Here we search for the strain along [0001] under uniaxial stress that brings the mean nearest-neighbour distance of Si9Ge5 (R3m) to 2.446 Å, to within 0.001 Å. Each trial is a calculation with GFN1-xTB in tblite 0.8.0. Only -1.5, -0.75, 0, +0.75 and +1.5 % are available as settings for the runs, and any answer must be chosen from among them.

Our first calculation, at 0 %, yields 2.442 Å. Since the result so far is too low and since stretching a crystal usually moves its atoms apart, the sensible next step is +1.5 %. Running it gives 2.450 Å. If we draw a straight line through the two most recent results, it meets the target near +0.75 %. We therefore run at +0.75 %, the closest available setting, and get 2.446 Å. This is close enough to 2.446 Å to count as a match, so no further runs are needed. In total we made three runs.

The following table sums up each run discussed so far, starting with the earliest.

```
strain (%)  mean nearest-neighbour distance (Å)
0                                         2.442
1.5                                       2.450
0.75                                      2.446
```